Tuning the mean nearest-neighbour distance of Na2Se (antifluorite) by thickness of a film with (110) faces

The question is at which thickness of a film with (110) faces the mean nearest-neighbour distance of Na2Se (antifluorite) reaches 2.8610 Å, within 0.0030 Å. We answer it with PBE calculations in VASP. Keep in mind that the calculations are available at 4.8, 9.7, 14.5 and 19.3 Å and at no other settings.

Starting at 14.5 Å, we obtain 2.9157 Å. The value is above the target. With only one point we cannot tell the direction, so we try 9.7 Å, which gives 2.8928 Å.

The last step went the right way but not far enough. Going further, to 4.8 Å, gives 2.8606 Å. This is acceptably close to the target of 2.8610 Å, so the search is complete.